From 11 crystals that contain antimony, a crystal with a density of 4.533 g/cm³, within 0.100 g/cm³, was sought. Each candidate was calculated individually with PBEsol in VASP 6.6.1. For all candidates, the mean atomic mass had been determined previously. The values are listed below.

```
candidate	mean atomic mass (u)
Al2Ga3Sb3P2 (Imm2)	69
Ga3In3Sb2P4 (P3m1)	77
MnSb (NiAs type)	88
GaInSbAs (P4mm)	95
GaSb2As3 (P3m1)	90
Mg3BiSb (C2/m)	81
Al2GaIn3Sb3As3 (Cm)	88
AlBSb2 (Cm)	70
Li2MgSb (P6_3/mmc)	40
TiIrSb (half-Heusler)	121
BaSb2 (P2_1/m)	127
```

Earlier results for crystals that contain antimony had shown a tendency for those with a higher mean atomic mass to have a higher density as well, and the search made use of this. Starting with AlBSb2, we obtained 6.084 g/cm³. The value was above the target. A crystal with a lower mean atomic mass, Li2MgSb at 40 u, was calculated next and yielded 3.062 g/cm³. The result was too low, so a crystal with a higher mean atomic mass was chosen next: Al2Ga3Sb3P2, with a mean atomic mass of 69 u. It gave 4.567 g/cm³. With this result, the crystal that was looked for had been found.